## Selection of a crystal by band gap among crystals with the zinc-blende structure

Which of 15 crystals with the zinc-blende structure has a band gap of 1.14 eV within 0.08 eV? Candidates are calculated one after the other with LDA (VWN) in FLEUR. Structures were taken from a prior relaxation with PBEsol. Known values of the mean atomic mass for all candidates are given in the following table.

```
candidate,mean atomic mass (u)
CuSe,71.3
AlAs,51.0
BeSe,44.0
SiC,20.0
GaBi,139.4
ZnS,48.7
TiC,29.9
InAs,94.9
SiGe,50.4
BiP,120.0
GePb,139.9
TiGe,60.2
GeSn,95.7
TaGe,126.8
GaP,50.3
```

Earlier results for crystals with the zinc-blende structure show that those with a higher mean atomic mass mostly have a smaller band gap. This guides the choice of candidates.

1. For GeSn, the first candidate, the calculated band gap is 0.00 eV.
2. Since the value is below the target, ZnS is chosen next for its lower mean atomic mass of 48.7 u. It yields 1.98 eV.
3. A linear estimate from the last two results gives a mean atomic mass of roughly 68.6 u. The closest remaining candidate is CuSe (71.3 u), with a result of 0.00 eV.
4. A straight line through the last two results puts the target at a mean atomic mass of about 58.3 u. Of the remaining candidates, TiGe comes nearest (60.2 u), and it gives 0.15 eV.
5. Below target. Next is GaP, with a lower mean atomic mass (50.3 u). Result: 1.44 eV.
6. Fitting a straight line to the last two points, the target corresponds to a mean atomic mass near 52.6 u. AlAs, at 51.0 u, is the nearest candidate left and yields 1.37 eV.

Search status: closed, no match. Expected mean atomic mass of the wanted crystal: 51.0 u to 60.2 u, as inferred from the completed runs and the search rule. Untried candidates in this interval: none. Closest result: AlAs, with 1.37 eV.